Share of Al replaced by In needed for a target volume per atom of ScAl3 (Cu3Au type)

The question is at which share of Al replaced by In the volume per atom of ScAl3 (Cu3Au type) comes to 18.892 Å³, within 0.300 Å³. The runs use PBE in GPAW. The choice of setting is limited to 0, 33.3, 66.7, 83.3 and 100 %.

At 66.7 %, the first run gives 21.061 Å³.

The value is too high. One run does not show the direction. A second run at 0 % gives 17.308 Å³.

From the last two runs, a straight line puts the target at about 28 %. At 33.3 %, the closest setting, the run gives 19.096 Å³.

The run at 33.3 % gives 19.096 Å³. This meets the target of 18.892 Å³. Total: three runs.

All runs described above are given below, in order.

| share replaced (%) | volume per atom (Å³) |
|---|---|
| 66.7 | 21.061 |
| 0 | 17.308 |
| 33.3 | 19.096 |